### Finding the pressure that gives YNbO4 (Cmmm) a chosen lattice parameter c

This section looks for the pressure at which YNbO4 (Cmmm) has a lattice parameter c of 3.2301 Å. A deviation of 0.0020 Å is allowed. The calculations use MACE-MPA-0 in MACE. The set of possible settings is 0, 3, 6 and 12 GPa, and no others can be run.

I started at 0 GPa. This gives 3.2765 Å. So far the result is too high. Since pressure usually shortens the lattice parameters, the next setting should be 6 GPa. The run with 6 GPa gives 3.2525 Å. A linear estimate from the last two runs puts the target near 11.6 GPa. The closest setting I can use is 12 GPa. The result there is 3.2310 Å. The result matches 3.2301 Å within the tolerance. So the search stops after three runs.